The aim is to find the pressure at which Sr2TiO4 (I4/mmm) has a lattice parameter a of 3.8276 Å, to within 0.0030 Å. Each trial setting is calculated with WC using SIESTA. Runs are available at 0, 2, 4, 6 and 8 GPa and at no other settings.

We begin at 0 GPa and obtain 3.8790 Å. The value obtained so far is too high. Since pressure usually shortens the lattice parameters, the next run uses 2 GPa, which gives 3.8611 Å. Fitting a straight line through the last two runs, we expect the target near 5.7 GPa. The closest setting available is 6 GPa, and there the result is 3.8284 Å. That is within the tolerance, and the search stops here, after three runs in total.